Which strain along [0001] under uniaxial stress gives SiGe3 (P-6m2) the minimum direct gap we want

The question here is at which strain along [0001] under uniaxial stress the minimum direct gap of SiGe3 (P-6m2) reaches 0.446 eV, within 0.020 eV. We answer it with SCAN calculations in GPAW 26.7.0. The crystal structures had been relaxed with r2SCAN before these calculations. Runs can only be done at the following settings: -1, 0, +1 and +2 %.

Our first run is at 0 %, with a result of 0.318 eV. That is too low, and from one run we cannot tell which way to go, so the second run is at +2 %. It gives 0.475 eV. Since the target falls between 0 % and +2 %, the next run is at +1 %, in between. The result is 0.398 eV. The search ends without a match. The target of 0.446 eV lies between the results for +1 % and +2 %, which are neighbouring settings, but neither result is within the tolerance. The closest is +2 % with 0.475 eV. A straight line between the two results would reach the target at about +1.6 %.